**Finding the right pressure for a chosen lattice parameter c in WMoP2Cl2 (P-6m2)**

The task is to find the pressure at which WMoP2Cl2 (P-6m2) has a lattice parameter c of 12.86 Å, within 0.03 Å, using PBE+D3(BJ) calculations in VASP. Here the choice is restricted: a run can be set up at 0, 1.5, 3 and 6 GPa, but nowhere else.

To begin with, a calculation at 6 GPa yields 12.29 Å.

The result so far is too low, and physics points the way: pressure usually shortens the lattice parameters. Moving accordingly to 3 GPa gives 12.52 Å.

Going by a straight line through the last two runs, the target should be near −1.4 GPa. The nearest setting, 0 GPa, produces 12.85 Å.

That is within the tolerance, so the search ends after three runs.